To find which of 12 crystals that contain fluorine has a minimum direct gap of 7.4 eV within 0.2 eV, I calculated the candidates one by one with PBE in GPAW. Earlier calculations provide the formation energy for each candidate, as listed in the following table.

| candidate | formation energy (eV/atom) |
|---|---|
| CaF2 (fluorite) | −3.91 |
| CsCuF2 (R-3m) | −1.55 |
| Rb2ClF (Pma2) | −2.24 |
| CaF2 (Pnma) | −3.85 |
| CsPbIF2 (Pmmm) | −2.04 |
| AgSbF4 (R-3m) | −1.79 |
| K2MgF4 (I4/mmm) | −3.11 |
| NaYF4 (R-3m) | −3.66 |
| Ca3CdF8 (Cmmm) | −3.47 |
| MgZnF4 (P-42_1m) | −2.90 |
| Cs2GaTlBr3F3 (R3m) | −1.65 |
| Cs3RbF4 (Cmmm) | −2.63 |

Earlier results for crystals that contain fluorine show that those with a higher formation energy mostly have a smaller minimum direct gap. I used this to guide the choice of the next candidate. The minimum direct gap of Cs3RbF4, the first candidate, is 5.3 eV. Because this is too low, I picked Ca3CdF8 next, with a lower formation energy (−3.47 eV/atom). The calculation yields 5.1 eV. Against the rule of thumb, Ca3CdF8 moved the result away from the target. The formation energy evidently does not determine the outcome alone, and the search continued. To raise the result, I turned to CaF2 (fluorite), which has a lower formation energy of −3.91 eV/atom. Its result is 7.4 eV. This crystal is therefore the one I was looking for.